**Tuning the pressure to reach a chosen mean nearest-neighbour distance for WMoN2 (P-6m2)**

The exercise asked at which pressure the mean nearest-neighbour distance of WMoN2 (P-6m2) reached 2.1417 Å, within 0.0030 Å. Calculations with PBEsol in VASP 6.6.1 were used to answer it. The available settings were 0, 5, 10 and 20 GPa, and no calculations were made between or beyond them.

Starting at 0 GPa, we found 2.1660 Å. The result so far was too high. Since pressure usually brings the atoms closer together, the next run used 10 GPa, which gave 2.1505 Å. The linear estimate from the last two runs was about 15.7 GPa. The closest setting available was 20 GPa, and it gave 2.1363 Å. The settings 10 GPa and 20 GPa were neighbours, and the target of 2.1417 Å lay between their results. Neither result fell within the tolerance, so the search ended without a match. The closer of the two was 20 GPa, with 2.1363 Å. A straight line between the two results reached the target at about 16.2 GPa.